## Biaxial strain in the (11-20) plane as a control on the minimum direct gap of Al4C3 (R-3m)

Using PBE in CP2K, the biaxial strain in the (11-20) plane is varied until the minimum direct gap of Al4C3 (R-3m) lies within 0.030 eV of 1.766 eV. Runs are possible at 0, +1.5, +3 and +4.5 % only, so the answer has to be one of these settings.

At 0 %, the first run yields 2.078 eV. A value above the target came from the very first run, which used an extreme setting. Only the settings on the opposite side are left, and +3 % is tried next, giving 1.769 eV. That result lies close enough to 1.766 eV, so no further run is needed.